Using the biaxial strain in the (001) plane to bring the density of Si2SnO6 (C2) to a chosen value

The question was at which biaxial strain in the (001) plane the density of Si2SnO6 (C2) would reach 3.493 g/cm³, within 0.007 g/cm³, and we answered it with PBE calculations in VASP. Only the settings -2.4, -1.6, -0.8 and 0 % are admissible for the calculations.

We opened with a run at 0 %. It returned 3.358 g/cm³. Since stretching a crystal usually lowers its density, and our value was too low, we went to -1.6 % next. It came out at 3.444 g/cm³. Joining the last two results with a straight line pointed to about -2.51 % for the target. The run at -2.4 %, the nearest available setting, gave 3.489 g/cm³. This result was close enough to the target of 3.493 g/cm³, and the search ended after three runs.